Using PBE0@PBE in GPAW 26.7.0, we look for the biaxial strain in the (0001) plane at which Mo2TeSe2S (P3m1) reaches a minimum direct gap of 1.98 eV, allowing a deviation of 0.02 eV. The atomic positions and cell shapes had already been relaxed with PBE+D3(BJ) before the present calculations. We cannot choose the setting freely, because runs are possible only at -1.6, -0.8, 0, +0.8 and +1.6 %.

The search begins at +1.6 %, where the value is 1.88 eV. Since the first run, made at the end of the range, gave a value that was too low, every setting that could raise it lies on the same side. We take 0 % next and find 2.09 eV. A straight line through the last two runs reaches the target at about +0.84 %. The nearest setting available is +0.8 %, which gives 1.98 eV. With this value inside the tolerance, the search is complete after three runs.